### Thickness of a film with (10-10) faces required for a given mean nearest-neighbour distance of GaAs (wurtzite)

The target is a mean nearest-neighbour distance of 2.4130 Å for GaAs (wurtzite), to within 0.0009 Å. The setting varied is thickness of a film with (10-10) faces, and each run uses LDA in GPAW 26.7.0. Calculations are available only at the following settings: 3.4, 6.9, 10.3 and 13.7 Å.

Starting at 6.9 Å yields 2.3954 Å.

Since one run cannot show the direction, a second is made at 13.7 Å after this low value. It returns 2.4133 Å. 13.7 Å is the answer: it gives 2.4133 Å, close enough to 2.4130 Å, after two runs.